Using PBEsol in VASP 6.6.1, the mean nearest-neighbour distance was computed candidate by candidate to find, among 11 crystals that contain caesium, one at 1.9363 Å within 0.0500 Å. The following table contains the mean atomic mass of all candidates, which was known in advance.

| candidate | mean atomic mass (u) |
|---|---|
| CsReN2F2 (C2/c) | 64.2 |
| Cs2Te (antifluorite) | 131.1 |
| CsAsO2 (P6_3/mmc) | 60.0 |
| CsAsF6 (R-3) | 40.2 |
| Cs2Mg2I3Br3 (Pm) | 93.5 |
| Cs3RbLi2In2I12 (R3m) | 112.5 |
| CsGeBr3 (R3m) | 89.1 |
| CsH (rock salt) | 67.0 |
| CsKSiF6 (F-43m) | 34.9 |
| CsAlSiO4 (P6_3) | 36.0 |
| Cs2AlAgCl6 (Fm-3m) | 61.3 |

The selection relied on a trend observed earlier for crystals that contain caesium: where the mean atomic mass was higher, the mean nearest-neighbour distance was mostly larger as well.

1. The first candidate was Cs2Te, with a calculated mean nearest-neighbour distance of 3.8103 Å.
2. The result exceeded the target, so a candidate with a lower mean atomic mass was calculated next. For CsAlSiO4, with 36.0 u, the result was 1.8612 Å.
3. A straight line through the last two results placed the target at a mean atomic mass of about 39.7 u. Of the remaining candidates, CsAsF6 came closest, with 40.2 u, and gave 1.9321 Å.

This crystal was accordingly the one sought, and no further candidates were examined after three runs.